At which biaxial strain in the (001) plane does the in-plane stress of Mg3CdO4 (Pm-3m) reach -3.362 GPa, within 0.600 GPa? We answer this with calculations using PBEsol in VASP. Runs are available at -2, -1, +1 and +2 % and at no other settings.

Starting at +1 %, the calculation returns 2.615 GPa. The value so far is too high. We know that more stretching needs more tensile stress, so the next setting to try is -2 %. It gives -6.408 GPa. A straight line through the last two runs reaches the target at about -1.0 %. The nearest available setting is -1 %, which gives -2.994 GPa. This result is close enough to the target, so the search stops after three runs.